Here we search 12 crystals that contain sodium for one with a minimum direct gap of 6.746 eV, accepting a deviation of 0.300 eV. The calculations, made one candidate at a time, use G0W0@PBE in VASP 6.6.1. All structures had been relaxed beforehand, using PBEsol.

To guide the search we use the mean atomic mass, which is known for each candidate and shown in the following table.

| candidate | structure | mean atomic mass (u) |
|---|---|---|
| NaLi5Sb2 | P3m1 | 37.65 |
| Na3Cu5O4 | Cm | 37.56 |
| NaSbF6 | Fm-3m | 32.34 |
| Na2HCl | R-3m | 20.61 |
| NaNbSe2 | P6_3/mmc | 68.46 |
| NaIF2 | R-3m | 46.97 |
| NaBr | rock salt | 51.45 |
| NaPF6 | R-3 | 20.99 |
| NaSbS2 | R-3m | 52.22 |
| NaBr | zinc blende | 51.45 |
| NaMgAs | P4/nmm | 40.74 |
| Na3AsSe4 | I-43m | 57.47 |

To choose among the candidates, we can draw on earlier results for crystals that contain sodium. In these, crystals with a higher mean atomic mass mostly have a smaller minimum direct gap.

A first calculation is made for NaIF2. The result is 5.885 eV.

This is too low, so we next choose a crystal with a lower mean atomic mass: NaLi5Sb2, whose mean atomic mass is 37.65 u. It gives 2.174 eV.

Against our expectation, NaLi5Sb2 takes us further from the target. Evidently the mean atomic mass does not determine the result on its own. Since the value is too low, the next candidate should have a lower mean atomic mass. We take Na2HCl (20.61 u) and find 6.636 eV.

This is the crystal we were looking for, and the search ends here after three runs.